Here is how I found the biaxial strain in the (0001) plane at which Zr2Hf2Ti3N7 (R3m) has a volume per atom of 10.566 Å³, to within 0.020 Å³. All runs were done with PET-OMAD-S in UPET. The settings open to us are -0.75, 0, +0.75 and +1.5 %, and no other values can be run.

I started at 0 % and got 10.609 Å³. The value so far was too high, and since stretching a crystal usually gives it more volume, the next setting had to lie on the side that corrects this. I chose -0.75 %, which gave 10.526 Å³. No setting reached the target in the end. -0.75 % and 0 % are neighbours among the available settings, and 10.566 Å³ lies between their results, yet neither result falls within the tolerance. The closer of the two is -0.75 %, with 10.526 Å³, and a straight line between them reaches the target at about -0.39 %.